# The formation energy of crystals that contain gallium: looking for a target value

Out of 13 crystals that contain gallium, I looked for one with a formation energy of −2.512 eV/atom, within 0.050 eV/atom. Each candidate was calculated in turn using PBEsol in VASP 6.6.1. The mean nearest-neighbour distance of each candidate is already known from earlier calculations and is listed in the table below.

```json
[
  {"candidate": "YV2GaO8", "structure": "I-4", "mean nearest-neighbour distance (Å)": 1.80},
  {"candidate": "Ga5Sb2As2P", "structure": "R3m", "mean nearest-neighbour distance (Å)": 2.46},
  {"candidate": "Ga3InSb2As2", "structure": "Fmm2", "mean nearest-neighbour distance (Å)": 2.54},
  {"candidate": "AlGa2SbAs2", "structure": "Pmn2_1", "mean nearest-neighbour distance (Å)": 2.48},
  {"candidate": "Y2Sc2GaN5", "structure": "C2/m", "mean nearest-neighbour distance (Å)": 2.18},
  {"candidate": "AlGa3In2AsP5", "structure": "Cm", "mean nearest-neighbour distance (Å)": 2.40},
  {"candidate": "Ga2In3As4P", "structure": "R3m", "mean nearest-neighbour distance (Å)": 2.51},
  {"candidate": "Ga5InAs5P", "structure": "P1", "mean nearest-neighbour distance (Å)": 2.43},
  {"candidate": "Ga2HgPb2O6", "structure": "R-3m", "mean nearest-neighbour distance (Å)": 1.94},
  {"candidate": "GaB3SbAs3", "structure": "Pmm2", "mean nearest-neighbour distance (Å)": 2.17},
  {"candidate": "Al3GaAs2N2", "structure": "R3m", "mean nearest-neighbour distance (Å)": 2.07},
  {"candidate": "Sc3GaIn4N8", "structure": "P3m1", "mean nearest-neighbour distance (Å)": 2.08},
  {"candidate": "ScGaInN3", "structure": "Pc", "mean nearest-neighbour distance (Å)": 2.01}
]
```

Previous results indicate that, for crystals that contain gallium, those with a larger mean nearest-neighbour distance tend to have a higher formation energy as well. I used this to select the candidates. For the first candidate, Ga2HgPb2O6, the formation energy is −1.082 eV/atom. Since the result is too high, I moved to YV2GaO8, whose mean nearest-neighbour distance is smaller at 1.80 Å, and this gives −2.524 eV/atom. This is within the tolerance, so this crystal is the one that was being looked for.